Finding the strain along [111] under uniaxial stress that gives GePb (zinc blende) the wanted mean nearest-neighbour distance

Question: which strain along [111] under uniaxial stress brings the mean nearest-neighbour distance of GePb (zinc blende) to 2.7251 Å, within 0.0008 Å? We use PET-OMAD-S calculations in UPET to find out. Only the settings -1.6, -0.8, 0, +0.8 and +1.6 % can be used for the runs.

At 0 %, the first run gives 2.7379 Å. With -1.6 % we get 2.7248 Å. We chose this setting because the last value was too high and stretching a crystal usually moves its atoms apart. The result is within the tolerance. The search is done.